# Finding the thickness of a film with (100) faces that gives SrCl2 (Pnnm) a target electron affinity

The question addressed here is what thickness of a film with (100) faces gives SrCl2 (Pnnm) an electron affinity of 2.129 eV, to within 0.004 eV. Each step is a calculation with HSE06@PBE, carried out in GPAW 26.7.0. The calculations use structures previously relaxed with a different method, r2SCAN. The available settings are limited to 6.6, 9.9, 13.2 and 16.5 Å.

A first calculation at 16.5 Å returns 2.148 eV.
The first run used a setting at one end of the available range, and its value was too high. Only settings on one side therefore remain, and the next is 13.2 Å, which gives 2.131 eV.
This is within the tolerance of the target, so the search ends here.